The question is this. Which of 8 arsenic-doped crystals that contain oxygen has a substitution energy of 4.798 eV, within 0.300 eV? The substitution energy is calculated for one candidate at a time, with MACE-MPA-0+D3(BJ) in MACE 0.3.16. The table below gives the change in volume per atom of each candidate, taken from earlier calculations.

<table>
<tr><th>candidate</th><th>crystal structure</th><th>defect</th><th>change in volume (%)</th></tr>
<tr><td>Li8S3O</td><td>Pm-3m</td><td>As-doped, cell of 48 atoms</td><td>3.555</td></tr>
<tr><td>Ca3GeO</td><td>Pm-3m</td><td>As-doped, cell of 40 atoms</td><td>-0.465</td></tr>
<tr><td>ZnO</td><td>zinc blende</td><td>As-doped, cell of 32 atoms</td><td>3.466</td></tr>
<tr><td>LiCuAg6O4</td><td>I222</td><td>As-doped, cell of 24 atoms</td><td>3.625</td></tr>
<tr><td>SnO2</td><td>Pbcn</td><td>As-doped, cell of 24 atoms</td><td>7.407</td></tr>
<tr><td>Pt2Bi2O7</td><td>Fd-3m</td><td>As-doped, cell of 44 atoms</td><td>-0.878</td></tr>
<tr><td>La2O3</td><td>P-3m1</td><td>As-doped, cell of 30 atoms</td><td>6.024</td></tr>
<tr><td>Ca3SnO</td><td>Pm-3m</td><td>As-doped, cell of 40 atoms</td><td>-0.872</td></tr>
</table>

We draw on earlier results for arsenic-doped crystals that contain oxygen. In these, a larger change in volume per atom usually comes with a higher substitution energy. The search is guided accordingly.

The starting candidate is As-doped Pt2Bi2O7. The value obtained is 0.931 eV.

This is too low. The next candidate should have a larger change in volume per atom. We take As-doped ZnO, with a change in volume per atom of 3.466 %. It gives 4.619 eV.

The result matches the target of 4.798 eV. This crystal is the one sought.